Question: which of 14 crystals that contain tin has a band gap of 4.47 eV, within 0.20 eV? The band gap is calculated with HSE06 in the unnamed code, one candidate at a time. Earlier calculations give the volume per atom of each candidate:

```
candidate          structure  volume per atom (Å³)
SnPbTe2               P4/mmm                33.379
SnPb4TeSe4               R3m                29.907
Sn3Pb                  I-42d                28.615
GeSn3                  I-42d                25.138
ZnSnP2                 I-42d                22.789
SnO2                  rutile                12.017
InSn               NiAs type                29.050
BaSnO3      cubic perovskite                14.002
SnPb                   I-4m2                29.650
Ba2TiSnO6              Fm-3m                13.264
Zr2TiSnO8               Pmma                11.987
Si3Ge2SnN8                Cc                11.961
Ba2ZrSnO6              Fm-3m                14.336
Sr2TiSnO6               I4/m                12.486
```

The choice is guided by earlier results for crystals that contain tin: a larger volume per atom has mostly come with a smaller band gap. First up is Sr2TiSnO6, at 4.79 eV. To come down, the next choice is BaSnO3, whose volume per atom of 14.002 Å³ is larger. It gives 2.61 eV. From the last two results, a straight line points to a volume per atom near 12.709 Å³. Ba2TiSnO6 is nearest among those left, with 13.264 Å³, and gives 4.58 eV. That matches the target of 4.47 eV, so this is the crystal sought, found after three runs.